### Screening crystals that contain boron by net spin moment per atom

We search 13 crystals that contain boron for a net spin moment per atom of 0.559 μB, with a tolerance of 0.030 μB, calculating one candidate at a time with r2SCAN in the unnamed plane-wave code. Before these calculations, all structures were relaxed using PBEsol.

For each candidate the density of states near the Fermi level is known from earlier work, and the values are shown below.

| candidate | structure | DOS within 0.2 eV of the Fermi level (states/eV per atom) |
|---|---|---|
| MnRhB2P2 | Pm | 0.2 |
| TaMnB2 | Amm2 | 0.3 |
| CoNiB | Ima2 | 0.7 |
| FeCo2NiB2 | Cm | 0.7 |
| NdB6 | Pm-3m | 0.4 |
| FeCoB | Fmmm | 0.5 |
| FeNiB2 | Amm2 | 0.3 |
| MnFe2NiB2 | Fmm2 | 0.6 |
| ScMnBC | P4mm | 0.4 |
| Co3BN3 | P4/mmm | 0.6 |
| FeNiB | Ima2 | 0.5 |
| ScFeBC | P4mm | 0.4 |
| NbMnB | Fmmm | 0.7 |

For crystals that contain boron, previous calculations suggest that the density of states near the Fermi level and the net spin moment per atom tend to rise together. We choose the next candidate on that basis.

Our first candidate, FeNiB, gives 0.891 μB.

This is too high, so the next candidate should have a lower density of states near the Fermi level: TaMnB2, with 0.3 states/eV per atom. It gives 0.556 μB.

This is the crystal we were looking for, so the search stops here.